Which of 11 crystals that contain nitrogen has a shear modulus of 76.9 GPa, within a tolerance of 7.0 GPa? To answer this, the shear modulus of individual candidates is calculated in turn with r2SCAN in VASP.

The following table lists the formation energy of the candidates, taken from earlier calculations.

| candidate | structure | formation energy (eV/atom) |
|---|---|---|
| VN | WC type | -1.386 |
| TiN | zinc blende | -1.669 |
| Ti4C3N | Pm-3m | -1.298 |
| AlIn3Sb3N | P3m1 | 0.054 |
| TaN | wurtzite | -0.929 |
| HfTiN2 | P4/mmm | -1.955 |
| TiNbN2 | Pmm2 | -1.469 |
| Sc2AlInN4 | P-4m2 | -1.303 |
| GaN | P4_2/mnm | -0.623 |
| Sc3AlN4 | C2/m | -1.932 |
| BiCN2F | Cmcm | -0.585 |

As earlier results for crystals that contain nitrogen show, those with a higher formation energy mostly have a lower shear modulus, and this relationship informs the order in which candidates are examined. For BiCN2F, the first crystal considered, the shear modulus comes out as 41.4 GPa. Since the result falls short of the target, the next candidate is chosen with a lower formation energy. This is TaN, with a formation energy of -0.929 eV/atom, and its calculation yields 78.8 GPa. The result matches the target of 76.9 GPa within the tolerance, so this crystal is identified as the one sought.